# Finding the pressure at which ZnGeB4 (Pmmm) reaches a target lattice parameter b

At which pressure does the lattice parameter b of ZnGeB4 (Pmmm) reach 3.531 Å, within 0.008 Å? This question is answered by calculations with PET-OMat-S in UPET. Each run must use one of the following settings: 0, 3, 6 and 9 GPa.

The run at 9 GPa serves as a starting point and gives 3.465 Å. It is known that pressure usually shortens the lattice parameters. With the present value too low, the search therefore continues with 6 GPa, and the result is 3.527 Å. The result falls within the tolerance, and the search stops after two runs.